Problem: which of 9 crystals that contain nitrogen has a minimum direct gap of 4.4 eV, to within 0.1 eV? We calculate the minimum direct gap with PW91 in GPAW, one candidate at a time. Before the calculations, all structures were relaxed with a different method, r2SCAN.

The table lists the mean atomic mass of the candidates, which is known in advance.

```
candidate	mean atomic mass (u)
ScAlN2 (Cm)	25
Y2ScInN4 (Cm)	49
Sc3AlIn3N7 (Cm)	43
ZnSiN2 (P3m1)	30
Al2Ga3BN6 (P3m1)	30
Sc3Al2BN6 (P3m1)	24
MgGeN2 (Pna2_1)	31
Al2In3BN6 (P3m1)	41
Si5GeN8 (Pm)	23
```

Previous results for crystals that contain nitrogen indicate that the minimum direct gap is mostly smaller when the mean atomic mass is higher. That helps us choose among the candidates. We start with Al2In3BN6 and obtain 0.6 eV. As the value falls short of the target, the next candidate is chosen with a lower mean atomic mass. This is Si5GeN8 (23 u), which yields 4.3 eV. The search ends here, since this is the crystal we wanted.